The aim is to identify, among 15 crystals of space group R-3m, a crystal whose density is 4.97 g/cm³ to within 0.30 g/cm³. Candidates are calculated one after another with r2SCAN+rVV10 using VASP 6.6.1. Listed below is the mean atomic mass of each candidate, which is known beforehand.

| candidate | mean atomic mass (u) |
|---|---|
| GeBi2Sb2I2 | 141 |
| KHF2 | 20 |
| AlAuO2 | 64 |
| TaNb3N4 | 64 |
| CoNi3Si8 | 38 |
| Ti3Te4 | 93 |
| Hf2Nb2MoC5 | 70 |
| TiWN2 | 65 |
| Sc2Se3 | 65 |
| SrCa2P2O8 | 28 |
| Ti3C2 | 34 |
| GeBi2As2I2 | 128 |
| GeBi2P2I2 | 115 |
| AlS | 30 |
| Bi2Se3 | 131 |

Earlier results for crystals of space group R-3m show that those with a higher mean atomic mass mostly have a higher density. This guides the choice of the next candidate. Calculated first, AlS has a density of 2.25 g/cm³. Too low, so the search moves to a higher mean atomic mass. Hf2Nb2MoC5, with 70 u, gives 10.13 g/cm³. The straight line through the two most recent results reaches the target at a mean atomic mass of about 44 u. CoNi3Si8, whose mean atomic mass of 38 u is nearest, yields 5.01 g/cm³. The search therefore ends with this crystal, having required three runs in total.